At which biaxial strain in the (0001) plane does the in-plane stress of Sb (R-3m) reach -1.536 GPa, within 0.200 GPa? Calculations with PBEsol in VASP 6.6.1 answer this. The available settings are -2, -1, +1 and +2 %, and no others.

At -1 %, the first run gives -0.965 GPa. At this point the value is too high. The next setting follows from a known fact: more stretching needs more tensile stress. So we take -2 %. This gives -1.630 GPa. This is within the tolerance of the target value. We stop here after two runs. Between the runs, the value would be exactly -1.536 GPa at about -1.86 %.